We search for the strain along [0001] under uniaxial stress that brings the volume per atom of LiNbCl6 (R-3) to 22.683 Å³ within 0.009 Å³, using PBEsol in GPAW. The setup permits calculations at -2.4, -1.6, -0.8 and 0 % and at no other settings.

The search begins at 0 %, which gives 22.862 Å³. The current result is too high, and stretching a crystal usually gives it more volume. The search therefore tries -1.6 % next and obtains 22.730 Å³. The linear estimate from the last two runs puts the target near -2.17 %. We run the closest setting, -2.4 %, and get 22.681 Å³. This is close enough to 22.683 Å³ to meet the tolerance, so no further runs follow.